### Picking a crystal from crystals that contain fluorine by its Young's modulus

Goal: find which of 15 crystals that contain fluorine comes to a Young's modulus of 99 GPa, within 5 GPa. I ran PBE in SIESTA, one candidate after another. Earlier calculations already give the volume per atom for all candidates. Here they are:

\begin{tabular}{lr}
\hline
candidate & volume per atom (Å³) \\
\hline
CsRbMnF6 (F-43m) & 19.22 \\
NaSbF6 (Fm-3m) & 19.19 \\
VNiF (R3m) & 11.50 \\
HfNF (half-Heusler) & 11.63 \\
KYF4 (R-3m) & 16.53 \\
MgHgNF (P3m1) & 16.66 \\
GaTlF4 (I-4m2) & 18.98 \\
KNiF3 (cubic perovskite) & 13.42 \\
LaOF (R-3m) & 16.18 \\
NaAsF6 (Fm-3m) & 17.20 \\
Na4Br3F (Pm-3m) & 24.82 \\
Rb2MnF6 (Fm-3m) & 17.72 \\
K2AlF5 (P4/mmm) & 16.68 \\
MgCdNF (P3m1) & 16.20 \\
LiScF4 (R-3m) & 11.38 \\
\hline
\end{tabular}

In earlier results for crystals that contain fluorine, the Young's modulus is mostly lower when the volume per atom is larger. This trend guides the choice.

For CsRbMnF6, the first one I calculated, the Young's modulus is 15 GPa.

Too low. I moved to KNiF3, whose volume per atom is smaller at 13.42 Å³, and got 96 GPa.

This crystal fits the target within the tolerance, and I stopped the search after two runs.